## Which biaxial strain in the (001) plane brings the minimum direct gap of SiGe5N8 (Pm) to its target value

Our aim was to locate the biaxial strain in the (001) plane at which SiGe5N8 (Pm) has a minimum direct gap of 2.42 eV, allowing a deviation of 0.01 eV, and we did this through a series of vdW-DF2 calculations in SIESTA. The structures used here were relaxed beforehand with LDA. Our runs are restricted to 0, +0.5, +1 and +1.5 %, which means any answer must come from among these points.

Our starting point was +1 %, where the calculation gave 2.48 eV. Since the value was above the target and one run alone gave no indication of direction, we tried 0 % next and obtained 2.60 eV.

A straight line through the last two runs reaches the target at about +1.50 %. The nearest available setting is +1.5 %, and the run there gave 2.42 eV. Since this is within the tolerance, the search was complete.